To find the pressure that brings the minimum direct gap of NaLi2F3 (Immm) to 8.204 eV within 0.030 eV, a series of PBE+D3(BJ) calculations was run in Quantum ESPRESSO. Structural relaxation had been carried out in advance with PBEsol. Calculations are, however, available only at 0, 1.5, 3, 4.5 and 6 GPa, so the answer must be drawn from these settings alone.

The calculation at 0 GPa returns 7.655 eV.
At the extreme setting tried first, the value came out too low. This leaves only the settings on one side of it, and of these 3 GPa is the next to be tried, yielding 7.973 eV.
On a linear estimate, the target should be met at approximately 5.2 GPa. The closest setting on offer is 4.5 GPa, and there the result is 8.116 eV.
A linear estimate from the last two points places the target near 5.4 GPa, so the next run is at 6 GPa, the closest setting available. It gives 8.252 eV.
Between the neighbouring settings 4.5 GPa and 6 GPa the result passes through the target of 8.204 eV, but neither setting brings it within the tolerance. The nearest result is that of 6 GPa, namely 8.252 eV. Interpolating linearly, the target would be reached at approximately 5.5 GPa.